The question is at which pressure the density of RuMoTe2Se2 (P2/m) reaches 8.22 g/cm³, within 0.01 g/cm³. I answered it with LDA calculations in SIESTA 5.4.2. For this I'm restricted to runs at 0, 1, 2 and 4 GPa.

I started at 1 GPa and got 8.02 g/cm³. At this point the value is too low. Since pressure raises the density, I moved to 4 GPa, which gave 8.22 g/cm³. That is within the tolerance, so I stopped there.